For HfSn3Se8 (single layer), the aim is to find the share of Se replaced by S at which the lattice parameter a comes to 7.2983 Å, within 0.0080 Å, using CHGNet 0.3.0+D3(BJ) calculations in the chgnet package. Only the settings 0, 25, 62.5, 75 and 100 % were available for the runs.

The first run, at 25 %, gives 7.4099 Å.

Since the value is too high and one run alone cannot show the direction, a second run follows at 0 %, giving 7.4637 Å.

From a straight line through the last two points, about 77 % should reach the target. Running at the nearest setting, 75 %, gives 7.3296 Å.

Linear estimation from the last two runs gives about 93 %. Of the available settings, 100 % lies nearest, and it yields 7.2963 Å.

With this value inside the tolerance, the search is complete after four runs.

The table below lists all runs described above, in the order in which they were carried out.

| share replaced (%) | a (Å) |
|---|---|
| 25 | 7.4099 |
| 0 | 7.4637 |
| 75 | 7.3296 |
| 100 | 7.2963 |